At which biaxial strain in the (0001) plane does the volume per atom of LiNbS2 (P-6m2) reach 16.03 Å³, within 0.02 Å³? We answer this with SevenNet-0 calculations in SevenNet. Runs can be performed at -1.5, -1, -0.5 and 0 %, but not at any intermediate setting.

At -1 %, the first result is 15.82 Å³. The result so far is too low. Since stretching a crystal usually gives it more volume, we move to 0 %, which gives 16.04 Å³. This matches the target of 16.03 Å³ within the tolerance, so the search ends.